Finding a crystal with a target mean nearest-neighbour distance among crystals of three elements

Here the search is over 11 crystals of three elements for a mean nearest-neighbour distance of 2.429 Å, allowing 0.020 Å. The calculations are done one at a time with PET-MAD-S 1.6 in UPET 0.3.1.

Here is the mean atomic mass of every candidate, which is already available.

\begin{tabular}{lrr}
\hline
candidate & structure & mean atomic mass (u) \\
\hline
AlIn5P6 & P3m1 & 66 \\
ZrTaB2 & R-3m & 73 \\
Zn2CdS3 & R3 & 57 \\
CsPd2F5 & Imma & 55 \\
InBi2N3 & P-3m1 & 96 \\
AlNO4 & P3\_121 & 17 \\
HfTiS4 & Cmmm & 59 \\
Co2SiGe & P2\_1 & 55 \\
RbLiF2 & C2/c & 33 \\
Li3Ag2F5 & Immm & 33 \\
AlIn2F9 & P-3m1 & 36 \\
\hline
\end{tabular}

To choose the next candidate, it helps that for crystals of three elements a higher mean atomic mass has mostly gone with a larger mean nearest-neighbour distance in earlier results.

The first candidate, CsPd2F5, gives 2.176 Å.

Since the result is too low, I moved to a crystal with a higher mean atomic mass, namely AlIn5P6 (66 u), which gives 2.505 Å.

A straight line through the last two results puts the target at a mean atomic mass of about 63 u. Of the remaining candidates, HfTiS4 is closest, at 59 u, and it gives 2.441 Å.

That is within tolerance, so this crystal is the answer to the search.